Which biaxial strain in its plane gives WSeS (single layer) a band gap of 2.529 eV, within 0.040 eV? We answer this with GLLB-SC calculations in GPAW. Before these calculations, we relax the crystal structures with r2SCAN. We treat the settings as a discrete list: -1.6, -0.8, 0, +0.8 and +1.6 %. A run at any value outside this list is not possible.

Our first setting is 0 %. It gives 2.257 eV.

The value lies below the target. A single run gives no direction, so we add a second run at +0.8 %, which gives 2.062 eV.

The last two runs, joined by a straight line, put the target at about -1.12 %. We take -0.8 % as the nearest setting and find 2.400 eV.

A linear estimate from the last two runs points to about -1.41 %. We run at -1.6 %, the closest setting we have, and get 2.544 eV.

We are now within the tolerance, so no further run is needed. The search takes four runs in total.